The task is to find the biaxial strain in the (100) plane at which Ge3Sn (P-4m2) has a mean nearest-neighbour distance of 2.532 Å, to within 0.002 Å. The calculations use PET-OMAD-S in UPET 0.3.1. The runs were limited to -1, 0, +1 and +2 %, and any answer has to be chosen from among these settings.

The first run, at 0 %, gives 2.524 Å. The value so far is too low. Since stretching a crystal usually moves its atoms apart, the next setting to try is +1 %, which gives 2.532 Å. This is within the tolerance, so the search ends here.